Which of 12 crystals of space group I4/mmm has a Fermi velocity of 11.5 ×10⁵ m/s, within 0.4 ×10⁵ m/s? The Fermi velocity is calculated with PBE+SOC in FLEUR MaX-R8.1, one candidate at a time. Before these calculations, all structures had been relaxed with PBEsol.

The table lists the known mean atomic mass of each candidate.

```
candidate  mean atomic mass (u)
NbRe2                     155.1
AlCd2                      83.9
NbW2                      153.5
AlRh2                      77.6
WGe2                      109.7
Ti2In                      70.2
VAl3                       33.0
LiTi2                      34.2
NbMo2                      94.9
AlAu2                     140.3
Hf2Pd                     154.5
TaPd3                     125.1
```

For crystals of space group I4/mmm, earlier results show mean atomic mass and Fermi velocity mostly rising together. A higher mean atomic mass therefore points to a higher Fermi velocity.

The first candidate is LiTi2, with a Fermi velocity of 3.0 ×10⁵ m/s. Too low, so the search moves to a higher mean atomic mass and takes AlAu2 (140.3 u), which yields 11.4 ×10⁵ m/s. That matches the target of 11.5 ×10⁵ m/s, so this is the crystal sought. The search ends after two runs.